At which biaxial strain in the (0001) plane does the volume per atom of KBiTe2 (R-3m) come to 37.9 Å³, to within 0.1 Å³? Calculations with r2SCAN in the unnamed plane-wave code are used to answer this. Calculations are available only at the following settings: -0.8, 0, +0.8 and +1.6 %.

The initial setting is 0 %, and the corresponding result is 37.2 Å³. So far the result is too low. It is known that stretching a crystal usually gives it more volume. The search therefore moves to +1.6 %, which yields 37.9 Å³. This value meets the target of 37.9 Å³ within the tolerance, which concludes the search.